Search over share of Ge replaced by Si for the wanted lattice parameter a of NiGe (Pnma)

This part of the work searches over share of Ge replaced by Si for NiGe (Pnma) until its lattice parameter a matches 5.356 Å to within 0.010 Å, using PBE calculations in VASP. Only 0, 25, 50, 75 and 100 % are open to us as settings for the runs.

Starting from 100 %, we get 5.200 Å. A value that is too low from the very end of the range narrows things down to one side. Our next run therefore used 75 %, and it returned 5.256 Å. A linear estimate from the last two runs points to about 30 %. The nearest available setting is 25 %, and it gives 5.358 Å. We are now within the tolerance of the target, so no further runs are needed. In total the search took three runs.